Lattice parameter b of Al2Ga6Te3Se3S2 (Pm) as a function of pressure

The question addressed here is at which pressure the lattice parameter b of Al2Ga6Te3Se3S2 (Pm) comes to 3.820 Å within 0.006 Å. Calculations with r2SCAN+D3(BJ) in GPAW 26.7.0 provide the answer. Calculations are available only at the settings 0, 1.5, 3, 4.5 and 6 GPa.

The opening run is made at 6 GPa and gives 3.732 Å. Physical reasoning fixes the next step. The present value is too low, and pressure usually shortens the lattice parameters, so the search continues with 3 GPa, giving 3.780 Å.

A straight line through the last two runs reaches the target at about 0.5 GPa. The nearest available setting is 0 GPa, which gives 3.839 Å. The last two runs, joined by a straight line, point to roughly 1.0 GPa. At 1.5 GPa, the closest setting that can be used, the result is 3.808 Å. The search concludes without success. The target of 3.820 Å lies between the values for the adjacent settings 0 GPa and 1.5 GPa, and both miss it by more than the tolerance. The closer value, 3.808 Å, belongs to 1.5 GPa. A linear estimate puts the required setting at about 0.9 GPa.

The following table gives all runs in the order in which they were carried out.

```
pressure (GPa)  b (Å)
6               3.732
3               3.780
0               3.839
1.5             3.808
```